The aim is to find which of 10 crystals with the bcc structure has a Drude plasma energy of 8.59 eV, within 0.20 eV, calculating one candidate at a time with r2SCAN in the unnamed plane-wave code.

Listed here is volume per atom for the candidates, as found in earlier calculations.

| candidate | volume per atom (Å³) |
|---|---|
| Hf | 22.165 |
| La | 38.197 |
| Re | 14.849 |
| Ag | 17.409 |
| Ta | 18.042 |
| Zr | 22.881 |
| Lu | 29.565 |
| Li | 21.044 |
| Nb | 18.009 |
| Rh | 14.334 |

Guiding the choice is a rule from earlier results for crystals with the bcc structure: as volume per atom rises, Drude plasma energy mostly falls.

The search begins with Nb, which gives 9.26 eV. Since the result is too high, Li is chosen next for its larger volume per atom of 21.044 Å³, and it gives 6.95 eV. Next, Ta is chosen, since its volume per atom of 18.042 Å³ lies nearest to the 18.889 Å³ given by a straight line through the last two results. It gives 8.86 eV. With three runs completed, the search comes to an end without finding the wanted crystal. Both the results and the rule behind the search point to a volume per atom between 18.042 Å³ and 21.044 Å³. Among the candidates not yet computed, none has a value in that interval. The best result remains Ta's, with 8.86 eV.